**Finding the pressure that gives Si5SnC4 (R3m) a chosen lattice parameter c**

The aim is to set the pressure so that Si5SnC4 (R3m) reaches a lattice parameter c of 46.261 Å, to within 0.020 Å. Calculations with GFN1-xTB in tblite are used for this. We can only run the calculations at 0, 1.5, 3 and 4.5 GPa.

Run one, at 0 GPa, returns 46.514 Å. The result so far is too high. Physics gives a guide here: pressure usually shortens the lattice parameters. Following it, we choose 3 GPa and obtain 46.272 Å. This is within the tolerance, so the search ends.